**Screening crystals of space group Cm for a target minimum optical phonon frequency**

There are 9 crystals of space group Cm. We need one with a minimum optical phonon frequency of 51 cm⁻¹ within 2 cm⁻¹. Each candidate is run separately with PBE in the unnamed code. From earlier calculations, the bulk modulus of every candidate is known. It is listed below.

```
candidate  bulk modulus (GPa)
AlWMo2N4                126.5
Zn3CdSeS3                61.0
Al4As2PN                 84.9
Al4SbAs2P                64.5
Ga5InP6                  72.9
GaIn5As6                 50.1
Ge3C                     82.0
GaIn2Sb3                 38.6
Y2HfGeO7                112.9
```

Earlier results on crystals of space group Cm are used here. In that group, the minimum optical phonon frequency is mostly higher where the bulk modulus is higher.

First candidate: Ge3C. Its minimum optical phonon frequency is 59 cm⁻¹. Too high, so we look for a lower bulk modulus. Ga5InP6 has 72.9 GPa. It gives 58 cm⁻¹. Too high. Next is a crystal with a lower bulk modulus: Al4SbAs2P, at 64.5 GPa. It gives 63 cm⁻¹. The run on Al4SbAs2P did not follow the bulk modulus trend. The result moved away from the target. The search goes on. Because the last value is too high, Zn3CdSeS3 is chosen next for its lower bulk modulus of 61.0 GPa, yielding 52 cm⁻¹. This crystal fits the target 51 cm⁻¹. The search ends here, after four runs.